Screening lutetium-doped crystals that contain oxygen for a target change in volume per atom

This search covers 14 lutetium-doped crystals that contain oxygen. The target change in volume per atom is -3.48 %, within 0.20 %. Candidates are calculated one after the other with PET-OMat-S in UPET.

The candidates and their distance to the site's neighbours, as known from earlier calculations, are as follows.

```
candidate  crystal structure                      defect  mean distance to neighbours (Å)
YNbO4                   P2/c  Lu-doped, cell of 24 atoms                            2.345
ZrSiO4                I4_1/a  Lu-doped, cell of 24 atoms                            2.292
Zr3GeO8                I-42m  Lu-doped, cell of 24 atoms                            2.175
YTaO4                   P2/c  Lu-doped, cell of 24 atoms                            2.370
ZrTiPb2O6               P4mm  Lu-doped, cell of 40 atoms                            2.156
WO3                   P4/nmm  Lu-doped, cell of 32 atoms                            2.099
ScSbO4                   I-4  Lu-doped, cell of 48 atoms                            2.063
La2TaNbO8                 P2  Lu-doped, cell of 24 atoms                            2.409
IrO2                P4_2/mnm  Lu-doped, cell of 24 atoms                            2.131
Zr3HfO8                 Amm2  Lu-doped, cell of 24 atoms                            2.227
NaScO2              I4_1/amd  Lu-doped, cell of 32 atoms                            2.246
LiNbO3                   R3c  Lu-doped, cell of 40 atoms                            2.191
LaYAl2O6                 R32  Lu-doped, cell of 40 atoms                            2.236
Ba3MoO6                 C2/m  Lu-doped, cell of 40 atoms                            2.265
```

Earlier data on lutetium-doped crystals that contain oxygen: distance to the site's neighbours and change in volume per atom mostly move in opposite directions. So a larger distance to the site's neighbours points to a smaller change in volume per atom. This guides the selection. Lu-doped LiNbO3 is calculated first. The change in volume per atom is 2.90 %. This is too high. The next choice is Lu-doped YTaO4, whose distance to the site's neighbours is larger, at 2.370 Å. It gives -0.82 %. Too high. So the next candidate has a larger distance to the site's neighbours. This is Lu-doped La2TaNbO8, at 2.409 Å. Result: -3.44 %. This crystal is the one sought. The search ends.